At which pressure does the net spin moment per atom of MnCdFePb (P4mm) come to 1.43 μB, within 0.01 μB? We answer this with WC calculations in FLEUR. The crystal structures stem from an earlier PBEsol relaxation. Runs are available at 0, 1.5, 3, 4.5 and 6 GPa and at no other setting.

Our first run uses 0 GPa and returns 1.49 μB. With the first run at an end setting already too high, the search continues in the one direction left open. It tries 3 GPa and obtains 1.45 μB.

The linear estimate from the last two runs points to about 4.5 GPa, so we run at 4.5 GPa, the closest available setting. It yields 1.43 μB. This falls inside the tolerance, and no further run is needed.